## Biaxial strain in the (110) plane and the volume per atom of SiGeSn2O8 (I-4)

At which biaxial strain in the (110) plane does the volume per atom of SiGeSn2O8 (I-4) come to 10.71 Å³, within 0.02 Å³? The question is addressed by calculations with rigid-ion Morse, carried out in LAMMPS 22 Jul 2025. Calculations are available only at -0.8, 0, +0.8 and +1.6 %, so the question can be answered only for these settings.

A first calculation is made at 0 % and gives 10.49 Å³. As the result is too low and stretching a crystal usually gives it more volume, the search moves to +0.8 %. That run gives 10.58 Å³.

From a straight line through the latest two points, the target is expected at about +1.96 %. The next run therefore uses +1.6 %, the closest available setting, and yields 10.70 Å³. With this value inside the tolerance, no further runs are needed.